The task: find the thickness of a film with (100) faces at which LiMnAsO4 (I-4) has a mean nearest-neighbour distance of 1.785 Å, within 0.001 Å. We calculate with PET-OMat-S in UPET. We restrict the search to 5, 7.5, 10 and 12.4 Å, since these are the only settings at which a run is possible.

A first calculation at 7.5 Å gives 1.787 Å.

Too high. With only one run we lack a direction, so we calculate at 10 Å and find 1.791 Å.

The last step goes the wrong way, so we try 5 Å, on the other side. It gives 1.785 Å.

That value lies close enough to the target, 1.785 Å, and we stop after three runs.